The task is to find which of 13 crystals that contain indium has a volume per atom of 20.961 Å³, within 0.700 Å³. The volume per atom is calculated for one candidate at a time, with r2SCAN+D3(BJ)-ATM in the unnamed code. The mean atomic mass is already known for every candidate and is listed below:

| candidate | mean atomic mass (u) |
|---|---|
| AlInO3 (R3c) | 38 |
| Ga2InAs3 (P6_3mc) | 80 |
| CaInAsO (P6_3mc) | 61 |
| Ga5InP6 (Cm) | 54 |
| LiIn3 (Cu3Au type) | 88 |
| Al3InO6 (R-3) | 29 |
| ScInN2 (P3m1) | 47 |
| GaInF6 (R-3) | 37 |
| Ga2InP3 (P6_3mc) | 58 |
| Ga2InN3 (P6_3mc) | 49 |
| GaInSb2 (Pmn2_1) | 107 |
| InS (P6_3/mmc) | 73 |
| In2Au2SeS3 (C2) | 100 |

For crystals that contain indium, earlier results indicate that the mean atomic mass and the volume per atom mostly rise together, with a higher mean atomic mass going with a larger volume per atom. We let this guide the search.

1. The search starts with ScInN2, for which the result is 14.820 Å³.
2. The value is too low. A higher mean atomic mass should help, so we take InS, whose mean atomic mass is 73 u, and obtain 26.650 Å³.
3. Drawing a straight line through the last two results, we expect the target near a mean atomic mass of 60 u. The closest remaining candidate is CaInAsO (61 u), which yields 21.017 Å³.

The search is thus finished after three runs, since this crystal is the one we set out to find.